**Search among crystals that contain oxygen for a target mean nearest-neighbour distance**

The aim was to find which of 8 crystals that contain oxygen had a mean nearest-neighbour distance of 1.9875 Å, within 0.0100 Å. The mean nearest-neighbour distance was calculated with SevenNet-0 in SevenNet 0.13.0 for one candidate at a time. For all candidates, the mean atomic mass was available beforehand. The values are listed below.

```
candidate    structure  mean atomic mass (u)
LaFeO3            R-3c                    49
Sc2MnBiO6           R3                    45
MgSnO3            C2/m                    38
Y3Si5N9O          Pbcm                    31
TiSiN2O             Cm                    24
La2Ti3CoO10      I-4m2                    40
La2AlInO6          R-3                    52
CaLaTi2O6        Fm-3m                    37
```

Earlier results for crystals that contain oxygen showed that those with a higher mean atomic mass mostly had a larger mean nearest-neighbour distance, and this guided the choice of candidates. The first calculation, for TiSiN2O, yielded 1.7330 Å. To raise the result, a candidate with a higher mean atomic mass was selected, namely La2Ti3CoO10 (40 u). It gave 1.9925 Å. This crystal matched the target of 1.9875 Å, and the search ended after two runs.